This search determines the biaxial strain in its plane that gives SiSnSe2S2 (single layer) a film height of 2.873 Å within 0.009 Å. Each run is a MACE-MPA-0 calculation in MACE. Only the following settings can be computed: 0, +1.5, +3 and +6 %.

At 0 %, the first calculation gives 2.945 Å. The first run used the setting at one end of the range. Its value was too high. Only settings on one side are left, so +1.5 % is next. It gives 2.900 Å. A linear estimate based on the last two runs gives roughly +2.4 %. The next run uses +3 %, nearest to that, and yields 2.855 Å. The target of 2.873 Å lies between the results for the neighbouring settings +1.5 % and +3 %. Neither result is within the tolerance, so the search ends without a match. The closest is +3 % at 2.855 Å, and linear interpolation places the target near +2.4 %.